# Adjusting biaxial strain in the (001) plane to reach a set density for Li3Mg3Ag2 (Amm2)

At which biaxial strain in the (001) plane does the density of Li3Mg3Ag2 (Amm2) come to 3.422 g/cm³, within 0.005 g/cm³? This is determined by calculations with PET-OMat-S in UPET 0.3.1. Calculations are restricted to the settings -1, 0, +1 and +2 %.

The initial calculation is made at 0 % and returns 3.451 g/cm³. The result so far is too high, and stretching a crystal usually lowers its density. On that basis the search continues with +2 %, which returns 3.384 g/cm³. The last two runs, joined by a straight line, point to roughly +0.9 %. Run at +1 %: 3.421 g/cm³. That meets the target of 3.422 g/cm³ within the set tolerance, so no further runs are needed.